Selecting from crystals of space group Pm-3n by density

The question is which of 13 crystals of space group Pm-3n comes within 0.7 g/cm³ of a density of 6.2 g/cm³. Calculations with RPBE in VASP check one candidate at a time.

The table gives the known mean atomic mass of each candidate.

```
candidate  mean atomic mass (u)
Mg                        24.30
P                         30.97
Na                        22.99
C                         12.01
Lu                       174.97
Ir                       192.22
B                         10.81
Sr                        87.62
Re                       186.21
As                        74.92
Pd                       106.42
Ge                        72.63
Ta                       180.95
```

In crystals of space group Pm-3n, a higher mean atomic mass usually comes with a higher density, according to earlier results. The search relies on this. We start with Pd. Its density comes out as 10.9 g/cm³. The result exceeds the target. We move to a lower mean atomic mass and pick Ge (72.63 u), which gives 5.9 g/cm³. That is within the tolerance, so this crystal is the one sought. The search stops here.